Screening selenium-doped crystals for a chosen substitution energy

Target: a substitution energy of 0.870 eV (tolerance 0.100 eV) among 11 selenium-doped crystals. I run r2SCAN in VASP 6.6.1 on one candidate after another. The change in volume per atom of every candidate is known from earlier calculations. I list them here.

| candidate | crystal structure | defect | change in volume (%) |
|---|---|---|---|
| AlB3Sb2P2 | Cmm2 | Se-doped, cell of 32 atoms | 2.2 |
| TaSnS2 | P6_3/mmc | Se-doped, cell of 32 atoms | 0.8 |
| Al2Ga4As3P3 | Pm | Se-doped, cell of 24 atoms | 1.8 |
| Al4SbAs3 | P-43m | Se-doped, cell of 32 atoms | -1.8 |
| Al4As3P | R3m | Se-doped, cell of 32 atoms | 0.5 |
| TlCl | Cmcm | Se-doped, cell of 24 atoms | -0.2 |
| Zr4CN3 | P2/m | Se-doped, cell of 32 atoms | 4.3 |
| GaCuTe2 | I-42d | Se-doped, cell of 32 atoms | -1.3 |
| Nb4As3P | C2 | Se-doped, cell of 32 atoms | 0.0 |
| AlGa3Sb4 | P3m1 | Se-doped, cell of 32 atoms | -0.3 |
| SrLiSb | Pnma | Se-doped, cell of 24 atoms | -1.8 |

In earlier results for selenium-doped crystals, changes in volume per atom and substitution energies mostly rise together, a larger change in volume per atom with a higher substitution energy. That guides which candidate I try. Run 1 is Se-doped Al4SbAs3, giving -0.384 eV. That is below the target. I move to a larger change in volume per atom and take Se-doped Nb4As3P (0.0 %), which gives -0.027 eV. Below target, so I go to Se-doped Al2Ga4As3P3, with a larger change in volume per atom of 1.8 %, and get 0.785 eV. This is the crystal sought. Search finished after three runs.